The aim is to find the pressure at which the density of Si2SnC (Pmm2) reaches 4.81 g/cm³, within 0.02 g/cm³. This is determined from PBE calculations in VASP. No runs can be made at settings other than 0, 3, 6, 9 and 12 GPa.

The search begins at 0 GPa, which gives 4.38 g/cm³. The value so far is too low. Since pressure raises the density, the next setting is 6 GPa, which gives 4.63 g/cm³.

Fitting a straight line to the last two results puts the target near 10.3 GPa. The run is made at 9 GPa, the nearest available setting, giving 4.74 g/cm³. A straight line through the last two runs reaches the target at about 10.9 GPa. The nearest available setting is 12 GPa, which gives 4.85 g/cm³. The results for 9 GPa and 12 GPa enclose 4.81 g/cm³, yet both fall outside the tolerance, and these two settings are neighbours. The best available result is therefore 4.85 g/cm³, from 12 GPa. On a straight line between the two, the target is reached at about 10.9 GPa.